At which share of Cs replaced by Tl does CsPbBr3 (Pnma) have a volume per atom of 39.222 Å³, to within 0.200 Å³? Calculations with PBE in Quantum ESPRESSO 7.5 are used to answer this. At present, the calculations can be carried out at 0, 25, 50, 75 and 100 % only.

A first run at 75 % comes out at 38.163 Å³.
As the value is below the target and the direction is not yet known, a run at 50 % follows. The result is 38.484 Å³.
Since the value moved the right way but fell short, 0 % is tried next, with a result of 40.258 Å³.
From the last two runs, a straight line puts the target at about 29 %. Closest to that is 25 %, with a result of 39.309 Å³.
The search is complete after four runs, since the value meets the tolerance.